For NbAl2Ru3 (P-3m1), we search for the thickness of a film with (10-10) faces that brings the mean nearest-neighbour distance to 2.52 Å. A result within 0.01 Å counts as a match. The method is PET-MAD-S 1.6, and the program is UPET 0.3.1. Only the following settings are possible for the runs: 3.8, 7.5, 11.3 and 15 Å.

The first run is at 11.3 Å. It gives 2.57 Å. The value is too high. With only one run, we do not know which direction helps. We try 7.5 Å next and get 2.56 Å. The direction was right, but the step was too small. A run at 3.8 Å, further along, gives 2.52 Å. This is within the tolerance of the target, so the search ends.